At which biaxial strain in the (0001) plane does the maximum zone-centre phonon frequency without LO shift of Ga4TeSeS2 (P3m1) reach 349.94 cm⁻¹, within 1.00 cm⁻¹? This is answered with PBE+D3(BJ) calculations in GPAW. The accessible settings are limited to -3, -2, -1 and 0 %, and no intermediate values can be run.

A first run at 0 % yields 327.88 cm⁻¹. With the first run at the end of the available range and its result too low, all remaining candidates lie on one side. −1 % is tried next and gives 335.16 cm⁻¹. From a linear estimate through the last two runs, the target lies near −3.0 %. The run at −3 %, the closest available, gives 349.55 cm⁻¹. This is within the tolerance of the target, and the search ends.

All runs described above are listed below in the order in which they were made.

| strain (%) | max. phonon at Γ, no LO shift (cm⁻¹) |
|---|---|
| 0 | 327.88 |
| −1 | 335.16 |
| −3 | 349.55 |